Out of 9 sheets that contain tungsten, I want one whose minimum direct gap comes to 1.042 eV within 0.030 eV. The calculations use LDA in GPAW, and I do them for one candidate at a time.

The table below lists the mean nearest-neighbour distance of each candidate from earlier calculations.

```
candidate                           form  mean nearest-neighbour distance (Å)
WSe2                            5 layers                                 2.51
WTe2                        single layer                                 2.69
WMo3Se4S4                   single layer                                 2.42
WS2         turned 180°, S over a hollow                                 2.38
WTeSe      turned 180°, Se over a hollow                                 2.57
Cu2WS4                      single layer                                 2.23
WTeS                        single layer                                 2.49
W2TeS3                      single layer                                 2.43
WSeS           parallel, S over a hollow                                 2.43
```

Earlier results for sheets that contain tungsten show that those with a larger mean nearest-neighbour distance mostly have a smaller minimum direct gap. This relation guides the choice among the candidates. Starting with Cu2WS4, I obtain a minimum direct gap of 2.004 eV. Since the result is above the target, I picked a crystal with a larger mean nearest-neighbour distance: WTeSe, at 2.57 Å. It gives 1.041 eV. The result meets the target value 1.042 eV, so this is the crystal I was looking for.